Here is a search problem. Which of these 9 crystals of three elements has a formation energy of −2.67 eV/atom to within 0.03 eV/atom? We answer it with SevenNet at the SevenNet-0 level, one candidate after another.

Each candidate's mean atomic mass is known in advance and listed here.

```
candidate,structure,mean atomic mass (u)
Mg2ZnS3,P-3m1,35
Ti2Co12P7,P-6,49
ZrMoP,P-62m,73
Bi2SeO6,Ccce,66
ScHF2,P4/mmm,21
LaNi2Si,R-3m,71
Ta3NbAl12,Im-3m,60
In2TeS,R-3m,97
GeTeO4,Cmmm,44
```

To choose the next candidate, we use a trend from earlier results for crystals of three elements: where the mean atomic mass is higher, the formation energy is mostly higher too. As a first try we take In2TeS. The calculated formation energy is −0.34 eV/atom. Too high a result points to a lower mean atomic mass, and ScHF2, at 21 u, is calculated next, yielding −2.68 eV/atom. The result is close enough, so the search can stop here with this crystal.